A minimum direct gap of 3.0 eV, within 0.1 eV, is sought among 10 crystals that contain tin. For this purpose, the candidates are calculated individually with VASP 6.6.1 at the PBE level. Earlier calculations provide the mean nearest-neighbour distance of every candidate, as summarised in the table below.

\begin{tabular}{lrr}
\hline
candidate & structure & mean nearest-neighbour distance (Å) \\
\hline
Si7Sn & P-4m2 & 2.4082 \\
SnPbO2 & R3m & 2.2350 \\
SnO2 & P4\_2/nmc & 2.0502 \\
HfSnO4 & P-4m2 & 2.0500 \\
SrSnS3 & P6\_3mc & 2.6443 \\
Ge2SnTe3 & Immm & 3.0207 \\
Zn4Cd2SnPbTe8 & Pm & 2.7511 \\
CdSnF6 & R-3 & 2.0370 \\
K2SnPbBr6 & P4/mmm & 3.1814 \\
Si9Sn & I-4m2 & 2.3998 \\
\hline
\end{tabular}

Earlier results for crystals that contain tin show that those with a larger mean nearest-neighbour distance mostly have a smaller minimum direct gap. This was used to guide the choice of candidates.

The first candidate is CdSnF6, for which a minimum direct gap of 3.9 eV is obtained. As the value exceeds the target, a candidate with a larger mean nearest-neighbour distance is chosen, namely Si9Sn (2.3998 Å), which yields 0.3 eV. From a linear estimate, a mean nearest-neighbour distance of about 2.1277 Å is expected to give the target. The calculation is therefore performed for SnO2 (2.0502 Å), the closest remaining candidate, giving 0.8 eV. As the value falls short of the target, a candidate with a smaller mean nearest-neighbour distance is chosen, namely HfSnO4 (2.0500 Å), which yields 1.9 eV. The search for a crystal with 3.0 eV was ended after four runs. The results indicate that such a crystal should have a mean nearest-neighbour distance between 2.0370 Å and 2.0500 Å, yet the untried candidates all lie outside this range. The closest result is that of CdSnF6, 3.9 eV.